Search for a target density of states near the Fermi level among crystals of space group Pmmm that contain silicon

Calculations with PBE in the unnamed code are used to identify, among 12 crystals of space group Pmmm that contain silicon, a crystal with a density of states near the Fermi level of 0.76 states/eV per atom, within 0.01 states/eV per atom. Candidates are taken one at a time. Values of volume per atom from earlier calculations are available for all candidates and are given below.

```
candidate	volume per atom (Å³)
HfTaSi2	16.703
Zr2TaNbSi4	16.927
Cu2SiP2	15.502
Hf2TiNbSi4	16.509
Ti3TaSi4	14.985
TaCoSi2	13.395
Ti3VSi4	14.230
HfTi3Si4	15.406
NbCoSi2	13.361
HfTi2TaSi4	15.747
Ti3NbSi4	14.974
HfPdWSi	16.141
```

Previous results for crystals of space group Pmmm that contain silicon show volume per atom and density of states near the Fermi level varying in opposite directions in most cases, those with a larger volume per atom having a lower density of states near the Fermi level. This was used to direct the search.

The first calculation, for TaCoSi2, yields a density of states near the Fermi level of 0.73 states/eV per atom. Since the result is too low, NbCoSi2 is chosen next for its smaller volume per atom of 13.361 Å³. Its calculated value is 0.76 states/eV per atom. Its value lies within the tolerance, and it is thus the crystal sought.